Calculations with r2SCAN in VASP 6.6.1 were used to find the share of Sn replaced by Pb at which CsSnI3 (cubic perovskite) attains a lattice parameter a of 8.8521 Å, within 0.0080 Å. Runs are restricted to the settings 0, 33.3, 66.7 and 100 %.

The calculation at 100 %, the first of the series, gave 8.9625 Å. Since the first run, at the outermost setting, gave too high a value, only one direction was left open. Accordingly, 66.7 % was examined next, and 8.9076 Å was obtained. By a linear estimate, the target is reached at about 33 %. The run at the nearest setting, 33.3 %, yielded 8.8530 Å. This lies within the tolerance, and the search was ended after three runs.